### Finding a target ionisation energy among films with (010) faces

This entry searches 11 films with (010) faces for an ionisation energy of 6.7 eV, within 0.1 eV. Each candidate is calculated in turn with r2SCAN in VASP.

The band gaps of the candidates come from earlier calculations. They are as follows.

| candidate | crystal structure | film | band gap (eV) |
|---|---|---|---|
| Na2SeO4(010) | Fddd | 10.4 Å | 4.10 |
| Ga4Sb3As(010) | Cm | 10.6 Å | 0.76 |
| Ag2S(010) | Cmcm | 6.9 Å | 2.12 |
| SnSiO4(010) | P2_12_12 | 4.9 Å | 3.66 |
| AlGaS3(010) | Cc | 12.8 Å | 2.55 |
| BaAg2SnS4(010) | I222 | 7.1 Å | 2.05 |
| Sc2Ge2Te4Se(010) | Cm | 8.6 Å | 1.13 |
| ScOF(010) | P2_1/c | 10.2 Å | 3.09 |
| BaCl2(010) | Pnma | 4.7 Å | 6.36 |
| ZnBeHgTe3(010) | Cm | 6.4 Å | 1.81 |
| AlGaInAs3(010) | Imm2 | 8.2 Å | 1.32 |

For films with (010) faces, the band gap and the ionisation energy mostly rise together. Earlier results show this. The choice of the next candidate follows it.

The search starts with SnSiO4(010). The result is 8.4 eV. Above the target. The search turns to ZnBeHgTe3(010), whose band gap is 1.81 eV, a smaller value. Its result is 5.4 eV. Linear estimate from the last two results: band gap of about 2.61 eV. Nearest remaining candidate: AlGaS3(010), at 2.55 eV. Result: 6.7 eV. AlGaS3(010) meets the target with 6.7 eV.